Calculations with LDA in the unnamed code are used, one candidate at a time, to find which of 12 crystals of two elements reaches a density of 6.71 g/cm³, allowing 0.60 g/cm³. The mean atomic mass of every candidate is already known and is listed below.

\begin{tabular}{lrr}
\hline
candidate & structure & mean atomic mass (u) \\
\hline
AlNi2 & P-3m1 & 48 \\
AlPt3 & Cu3Au type & 153 \\
GeTe & R3m & 100 \\
TiTe2 & Fd-3m & 101 \\
GaBi & NiAs type & 139 \\
ScC & rock salt & 28 \\
Na2Ga3 & I4/mmm & 51 \\
TeSe5 & P1 & 87 \\
MgAl7 & R-3m & 27 \\
Ge3Sn & R3m & 84 \\
PtTe2 & CdI2 type & 150 \\
Ta2W & CdI2 type & 182 \\
\hline
\end{tabular}

For crystals of two elements, earlier calculations indicate that where the mean atomic mass is higher, the density is mostly higher as well. This trend steers the search.

The calculation for MgAl7, the first candidate, yields a density of 2.69 g/cm³.

As the result is too low, the search moves to a higher mean atomic mass and takes Ge3Sn (84 u), which comes out at 5.58 g/cm³.

A linear estimate through the previous two points places the target at a mean atomic mass near 106 u. Of the untried candidates, TiTe2 with 101 u lies closest and comes out at 6.58 g/cm³.

This meets the target of 6.71 g/cm³ within the tolerance, so this crystal is the match, after three runs.